## Which biaxial strain in the (001) plane brings the minimum direct gap of Si3Ge3N8 (Cc) to a set value?

You vary the biaxial strain in the (001) plane for Si3Ge3N8 (Cc) until its minimum direct gap comes to 4.510 eV within 0.050 eV. The calculations run in GPAW with GLLB-SC. The crystal structures were relaxed with PBEsol before these calculations. You can run the calculation only at 0, +1, +2 and +3 %.

You start at 0 % and obtain 5.228 eV.

The first value is too high, and the setting behind it already lies at the edge of the range. The remaining candidates all lie on one side, and +2 % comes next. It yields 4.519 eV.

With this result the search is complete.